Setting the lattice parameter c of Zn2TeSe (P3m1) by pressure

The lattice parameter c of Zn2TeSe (P3m1) depends on the pressure. Target: 6.6103 Å, tolerance 0.0100 Å. Each run is a PBEsol calculation in GPAW 26.7.0. Results can be obtained only for 0, 2, 4, 6 and 8 GPa.

We begin at 0 GPa and get 6.7834 Å. It is known that pressure usually shortens the lattice parameters. The value is too high, so 4 GPa is the next setting. It gives 6.6590 Å.

By a straight line through the last two results, the target lies at about 5.6 GPa. Closest setting: 6 GPa. It gives 6.6088 Å. This is within the tolerance. The search ends after three runs.